Calculations with the unnamed code at the PBE level were carried out candidate by candidate to find which of 13 crystals that contain sodium has a formation energy of -2.6071 eV/atom within 0.1000 eV/atom.

Table entries below give the volume per atom of each candidate as known from earlier calculations.

```
candidate       structure  volume per atom (Å³)
Na4Zn2CS2          P4/mmm                  19.0
NaSrLaTi4PbO12      P-42m                  12.1
NaAsTeS              Pmm2                  25.7
Na3LiFe4Se8            P1                  26.1
Rb3Na2Br5          I4/mmm                  37.7
NaBiTeS              Pmm2                  28.6
Ba2NaTa3O10        P4/mmm                  15.5
Na3SI               Pm-3m                  30.2
NaAlO2           P4_12_12                  12.9
NaScZr2O6            Amm2                  14.3
RbNaH2O2               Pm                  17.3
NaSc2CuTe4         P4/mmm                  25.9
Ba2NaLaTi4O12      P4/mmm                  12.4
```

In earlier results for crystals that contain sodium, crystals with a larger volume per atom mostly had a higher formation energy as well, which guides the selection here.

The search starts with RbNaH2O2, which yields a formation energy of -1.2610 eV/atom.

Being too high, this led us to a candidate with a smaller volume per atom, namely NaSrLaTi4PbO12 (12.1 Å³), for which the calculation gives -2.8592 eV/atom.

On a linear estimate from the two most recent results, the target corresponds to a volume per atom near 12.9 Å³. The closest remaining candidate is NaAlO2, at 12.9 Å³. Its result is -2.5619 eV/atom.

As this value agrees with -2.6071 eV/atom within the tolerance, this is the crystal sought, and the search ends here.